## WMoSeS3 (P3m1): finding the pressure that gives a chosen minimum direct gap

The task is to find the pressure that gives WMoSeS3 (P3m1) a minimum direct gap of 3.037 eV, to within 0.004 eV. The minimum direct gap is calculated with PBE0@PBE in GPAW. The crystal structures had been relaxed beforehand with a different method, PBE+D3(BJ). The settings open to calculation are 0, 1, 2 and 3 GPa.

The search starts at 0 GPa, where the value is 2.957 eV.

The opening run sat at one end of the range of settings. Its value is too low. This leaves only the settings on one side. The search continues with 2 GPa, which yields 3.011 eV.

A linear estimate from the last two runs puts the target near 3.0 GPa. We run at 3 GPa, the closest available setting, and obtain 3.038 eV.

The result of 3.038 eV at 3 GPa meets the target. In total, three runs were needed.